I looked for a crystal among 9 crystals with the wurtzite structure with an effective hole mass of 1.017 mₑ within 0.030 mₑ, calculating one candidate at a time with GLLB-SC in GPAW. Before these calculations, the structures were relaxed with PBEsol, a different method. Earlier calculations already give the minimum direct gap of every candidate. They are listed below.

<table>
<tr><th>candidate</th><th>minimum direct gap (eV)</th></tr>
<tr><td>ZnO</td><td>2.3</td></tr>
<tr><td>MgTe</td><td>4.6</td></tr>
<tr><td>AlAs</td><td>3.1</td></tr>
<tr><td>InP</td><td>1.6</td></tr>
<tr><td>BeO</td><td>11.3</td></tr>
<tr><td>AlP</td><td>3.9</td></tr>
<tr><td>AlSb</td><td>1.9</td></tr>
<tr><td>MgO</td><td>6.9</td></tr>
<tr><td>ZnSe</td><td>2.4</td></tr>
</table>

Among crystals with the wurtzite structure, a larger minimum direct gap has mostly gone with a larger effective hole mass in earlier results. That guided the choice here.

1. The search begins with MgTe, whose effective hole mass is 0.552 mₑ.
2. Since the value is too low, the next choice is MgO, whose minimum direct gap is larger at 6.9 eV. The result is 1.003 mₑ.

That meets the target of 1.017 mₑ, and the search stops after two runs.